Using PBEsol in VASP 6.6.1, we look for the biaxial strain in the (100) plane that brings the minimum direct gap of ZnSiO3 (Imm2) to 2.36 eV, allowing a tolerance of 0.05 eV. It should be kept in mind that the calculations were restricted to -2.4, -1.2, 0, +1.2 and +2.4 %.

We begin at 0 %, where the calculation yields 2.51 eV. The value lies above the target. Since one run alone cannot show the direction, we try −2.4 % next and obtain 3.02 eV. Fitting a straight line to the last two results gives an estimate of about +0.7 %. The nearest available choice is +1.2 %, where the calculation returns 2.24 eV. Between the adjacent settings 0 % and +1.2 %, the results enclose the target of 2.36 eV, but each lies outside the tolerance, so no setting qualifies. The closest result, 2.24 eV, comes from +1.2 %. A linear estimate puts the crossing at about +0.7 %.